We calculate the band gap of 13 crystals that contain lanthanum one after the other with LDA in GPAW, until a value lies within 0.100 eV of 1.104 eV. Earlier calculations give the formation energy of each candidate, listed below.

| candidate | structure | formation energy (eV/atom) |
|---|---|---|
| LaHfPt2 | Amm2 | -0.94 |
| CsLaS2 | R-3m | -2.01 |
| LaSc3P4 | Pm-3m | -1.42 |
| SrLaTiAlO6 | F-43m | -3.61 |
| RbLaS2 | R-3m | -2.01 |
| Sr3LaSi8 | C222 | -0.52 |
| LaLuAl2O6 | R32 | -3.64 |
| LaTaSn2O6 | Fm-3m | -2.30 |
| La2ScAlO6 | P4/mmm | -3.69 |
| LaSc2BiO6 | P-3m1 | -3.18 |
| La3LuN4 | Pm-3m | -1.56 |
| LaLuV2O8 | I-4m2 | -3.29 |
| LaCu2Ge2 | I4/mmm | -0.60 |

The search draws on a trend seen earlier for crystals that contain lanthanum: a higher formation energy mostly comes with a smaller band gap. First, Sr3LaSi8 is calculated. Its band gap is 0.000 eV. The result falls short of the target. Moving to a lower formation energy, we take La3LuN4 (-1.56 eV/atom), which gives 0.000 eV. Below target, so the search moves to LaTaSn2O6, with a lower formation energy (-2.30 eV/atom), and obtains 1.155 eV. This crystal fits the requirement within the tolerance, which completes the search after three runs.